Progress report: searching germanium-doped crystals for a given substitution energy

My aim is a crystal among 11 germanium-doped crystals with a substitution energy of 1.81 eV, give or take 0.09 eV. I run PBEsol calculations in GPAW for one candidate after another.

The table below gives the change in volume per atom of each candidate, as known from earlier calculations.

| candidate | crystal structure | defect | change in volume (%) |
|---|---|---|---|
| TiNbAlC | P-6m2 | Ge-doped, cell of 32 atoms | -0.559 |
| Al2Ga2SbAs3 | Pmm2 | Ge-doped, cell of 32 atoms | -1.305 |
| Ga | Cmce | Ge-doped, cell of 32 atoms | 0.287 |
| Al3SbAs2 | Imm2 | Ge-doped, cell of 30 atoms | -1.426 |
| Na3P | P6_3/mmc | Ge-doped, cell of 24 atoms | 2.971 |
| YScAl4N6 | Cm | Ge-doped, cell of 36 atoms | 4.044 |
| V6GaSi | Pm-3 | Ge-doped, cell of 32 atoms | -0.174 |
| Al2InAs3 | C222 | Ge-doped, cell of 24 atoms | 0.380 |
| NbAl3 | I4/mmm | Ge-doped, cell of 36 atoms | -0.188 |
| AlGa2As3 | P3m1 | Ge-doped, cell of 24 atoms | 0.328 |
| NbSi2 | I4/mmm | Ge-doped, cell of 27 atoms | 0.557 |

Earlier results for germanium-doped crystals show that those with a larger change in volume per atom mostly have a higher substitution energy, and I used this to guide my choice. The first candidate is Ge-doped AlGa2As3, with a substitution energy of 1.55 eV. The value is too low. So the next pick is Ge-doped NbSi2, whose change in volume per atom is larger, at 0.557 %. It gives 0.35 eV. The rule of thumb failed for Ge-doped NbSi2, whose result moved away from the target. The change in volume per atom alone does not settle it, so the search continues. Since the result is too low, I moved to Ge-doped Na3P, whose change in volume per atom is larger at 2.971 %. The result is 1.75 eV. This crystal meets the target of 1.81 eV, and I stopped the search here.